**Screening crystals of space group R3m that contain nitrogen for a target mean nearest-neighbour distance**

Which of 11 crystals of space group R3m that contain nitrogen has a mean nearest-neighbour distance of 2.4065 Å, to within 0.0100 Å? The mean nearest-neighbour distance is calculated with PET-OMAD-S in UPET 0.3.1, one candidate at a time. For every candidate the mean atomic mass is known beforehand, as listed here.

| candidate | mean atomic mass (u) |
|---|---|
| TiVCN | 31.2 |
| Al2In3AsN4 | 52.9 |
| HfVCN | 63.9 |
| ZrVCN | 42.0 |
| Ti3Ta2Nb2N7 | 56.4 |
| HfSi2N4 | 41.5 |
| HfSiGe4N8 | 43.5 |
| Al2In3As4N | 71.2 |
| GaN | 41.9 |
| ZrSi2N4 | 29.1 |
| Si2GeN4 | 26.4 |

For crystals of space group R3m that contain nitrogen, earlier results indicate that the mean nearest-neighbour distance is mostly larger where the mean atomic mass is higher. We let this steer the search. We begin with TiVCN, and its mean nearest-neighbour distance is found to be 2.0650 Å. Too low, so a higher mean atomic mass is wanted. We take Ti3Ta2Nb2N7 (56.4 u), which yields 2.1363 Å. The result is below the target. The next candidate should have a higher mean atomic mass, and Al2In3As4N, at 71.2 u, gives 2.4103 Å. This is the crystal we were looking for, so the search ends here.